At which strain along [100] under uniaxial stress does the uniaxial stress of Si3SnC4 (Amm2) come to -6.3 GPa, to within 0.6 GPa? Calculations with r2SCAN in VASP are used to find out. Runs are limited to -1.6, -0.8, +0.8 and +1.6 %.

The search starts at +0.8 %, with a result of 3.1 GPa. The current result is too high. Since more stretching needs more tensile stress, the next run uses -0.8 %, on the side this indicates. It gives -3.2 GPa. A straight line through the last two runs reaches the target at about -1.59 %. The nearest available setting is -1.6 %, which gives -6.6 GPa. This meets the target of -6.3 GPa within the tolerance, and the search stops here.

The table below gives the complete sequence of runs.

```
strain (%)	uniaxial stress (GPa)
0.8	3.1
-0.8	-3.2
-1.6	-6.6
```